## Tuning the birefringence of MgO (rock salt) by strain along [111] under uniaxial stress

Calculations with LDA in VASP were used to determine at which strain along [111] under uniaxial stress the birefringence of MgO (rock salt) came to -0.0060, within 0.0006. Runs could be performed only at -2.4, -1.6, -0.8 and 0 %.

Starting at 0 %, the first result was 0.0000.
Since the first run was at the limit of the range and gave too high a value, every remaining candidate lay on one side of it. The following run used -0.8 % and returned -0.0057.
This was within the tolerance, and the search ended there.